**Matching a wanted band gap among crystals of space group R-3 that contain oxygen**

We look among 11 crystals of space group R-3 that contain oxygen for a band gap of 4.401 eV, within 0.100 eV. The band gap is computed for a single candidate at a time, using mBJ in VASP. Before these calculations, the structures had been relaxed with r2SCAN.

The table below gives the mean atomic mass of each candidate, which is known in advance.

| candidate | mean atomic mass (u) |
|---|---|
| Mn3TeO6 | 38.8 |
| La2TiZnO6 | 48.7 |
| TiZnO3 | 32.2 |
| NbCuO3 | 40.9 |
| CsAlC2O6 | 28.0 |
| NaY2FeO6 | 35.3 |
| LiSbO3 | 35.3 |
| Mg6WTeO12 | 32.5 |
| La2TiSnO6 | 54.0 |
| LaSn2BiO6 | 68.1 |
| CaHgC2O6 | 36.1 |

Earlier results give a useful hint, at least for crystals of space group R-3 that contain oxygen. The mean atomic masses and band gaps mostly move in opposite directions. So a candidate with a higher mean atomic mass likely has a smaller band gap. We start with NaY2FeO6. The result is 1.780 eV. To bring the value up, we need a lower mean atomic mass. CsAlC2O6 has 28.0 u and gives 6.878 eV. A linear estimate puts the ideal mean atomic mass at about 31.5 u. Among those left, TiZnO3 is nearest with 32.2 u. It gives 3.902 eV. The search has not found the crystal it was after. Its mean atomic mass should be between 28.0 u and 32.2 u, judging by the results so far and by the rule that steered the search. None of the candidates not yet tried lies there. The nearest result was for TiZnO3, at 3.902 eV.